Tuning the band gap of KBiTe2 (R-3m) through the biaxial strain in the (0001) plane

The target for KBiTe2 (R-3m) is a band gap of 0.900 eV, within 0.007 eV. The setting to find is the biaxial strain in the (0001) plane, and WC calculations in GPAW are used for it. The crystal structures were relaxed beforehand with PBE. The choice is limited to -0.8, 0, +0.8 and +1.6 %. Settings in between can't be run.

We start at 0 % and get 1.001 eV. The value is above the target. To see which way the setting acts, we try -0.8 % and get 1.045 eV. A linear estimate from the last two points puts the target near +1.84 %. We run the closest available setting, +1.6 %, and get 0.899 eV. Good enough. The search is finished.